Finding the biaxial strain in the (11-20) plane that gives Zr2TlC (P6_3/mmc) the in-plane stress we want

The question here is at which biaxial strain in the (11-20) plane the in-plane stress of Zr2TlC (P6_3/mmc) reaches 7.6 GPa, within 0.8 GPa. We'll answer it with PBEsol calculations in GPAW. We can only run it at -3, -1.5, +1.5 and +3 %, so those are the settings to pick from.

Our first run is at +1.5 %, and it comes out at 4.0 GPa. We know that more stretching needs more tensile stress. With the current value too low, the sensible next step is +3 %, and that gives 7.5 GPa. So we're within the tolerance, and that ends the search.